Screening crystals of space group Pnnm by Young's modulus

Which of 12 crystals of space group Pnnm has a Young's modulus of 41.07 GPa, within 10.00 GPa? Candidates are calculated one at a time, using r2SCAN in VASP 6.6.1. The mean nearest-neighbour distance of every candidate is known from earlier calculations. It is listed below.

```json
[
  {"candidate": "RuAs2", "mean nearest-neighbour distance (Å)": 2.4564},
  {"candidate": "InSe", "mean nearest-neighbour distance (Å)": 2.6488},
  {"candidate": "FeTe2", "mean nearest-neighbour distance (Å)": 2.5519},
  {"candidate": "PtSi2", "mean nearest-neighbour distance (Å)": 2.3907},
  {"candidate": "FeSe2", "mean nearest-neighbour distance (Å)": 2.3609},
  {"candidate": "FeP2", "mean nearest-neighbour distance (Å)": 2.2357},
  {"candidate": "PtGe2", "mean nearest-neighbour distance (Å)": 2.5054},
  {"candidate": "OsP2", "mean nearest-neighbour distance (Å)": 2.2770},
  {"candidate": "OsSe2", "mean nearest-neighbour distance (Å)": 2.4628},
  {"candidate": "RuSb2", "mean nearest-neighbour distance (Å)": 2.6425},
  {"candidate": "RuP2", "mean nearest-neighbour distance (Å)": 2.2720},
  {"candidate": "FeS2", "mean nearest-neighbour distance (Å)": 2.2125}
]
```

Earlier results cover crystals of space group Pnnm. In these, the Young's modulus is mostly lower where the mean nearest-neighbour distance is larger. The search uses this as a guide.

First up: RuAs2, with a calculated Young's modulus of 288.45 GPa.

The result is too high. Next is InSe, with a larger mean nearest-neighbour distance (2.6488 Å). It gives 43.20 GPa.

This is the crystal sought. The search ends.